This workflow searches for the share of N replaced by O that brings the maximum gap near the Fermi level of Ge3N4 (P6_3/m) to 1.1 eV (tolerance 0.1 eV). Each run is an RPBE calculation in GPAW 26.7.0. The geometries used here were obtained from an earlier relaxation with PBEsol. Runs are possible at 0, 3.12, 6.25 and 12.5 % and at no other setting.

The first run, at 3.12 %, gives 1.9 eV. Too high. A single run cannot indicate the direction of change, so we try 12.5 % next, which gives 1.1 eV. The result is close enough to 1.1 eV, and the search stops here after two runs.